This section concerns the pressure needed for the band gap of Sr2ZnN2 (I4/mmm) to reach 0.446 eV, within a tolerance of 0.060 eV. I ran PBE+D4 calculations in CP2K 2026.2 at successive settings. Calculations can be carried out only at the following settings: 0, 5, 10 and 20 GPa.

I started the search at 0 GPa, which gave 0.766 eV. Starting from an extreme setting gave a value that was too high. With every remaining setting on one side, 5 GPa was tried next, and the result was 0.726 eV. The result approached the target but did not reach it. Going on to 10 GPa gave 0.578 eV. The last step moved in the right direction but not far enough, so I went on to 20 GPa, which gave 0.293 eV. For the adjacent settings 10 GPa and 20 GPa, the results enclose 0.446 eV but remain outside the tolerance. I found the closest agreement for 10 GPa, with 0.578 eV. Linear interpolation between 10 GPa and 20 GPa suggests that the target corresponds to about 14.6 GPa.